The aim is to find the biaxial strain in the (100) plane at which Zr3TiO8 (C222) has a volume per atom of 13.552 Å³, within 0.020 Å³. Each run is a rigid-ion Morse calculation in LAMMPS 22 Jul 2025. Calculations are limited to -2.25, -1.5, -0.75 and 0 %.

Run 1, at -1.5 %: 13.352 Å³. The result so far is too low, and stretching a crystal usually gives it more volume. This points to 0 %. Result: 13.554 Å³. This matches the target within tolerance. Two runs in total.